The density of C (diamond) should reach 3.34 g/cm³, within 0.02 g/cm³. The biaxial strain in the (110) plane needed for this is found from PBEsol calculations in VASP. Calculations are available only at the following settings: -3, -1.5, 0, +1.5 and +3 %.

The search begins at 0 %, with a result of 3.55 g/cm³. Because stretching a crystal usually lowers its density and the value so far is too high, +1.5 % is the setting to try next. It gives 3.45 g/cm³. By a linear estimate, the target lies at about +3.2 %. The next run uses the nearest available setting, +3 %, and gives 3.35 g/cm³. This is within the tolerance, which ends the search after three runs.

The table lists each of these runs in sequence.

<table>
<tr><th>strain (%)</th><th>density (g/cm³)</th></tr>
<tr><td>0</td><td>3.55</td></tr>
<tr><td>1.5</td><td>3.45</td></tr>
<tr><td>3</td><td>3.35</td></tr>
</table>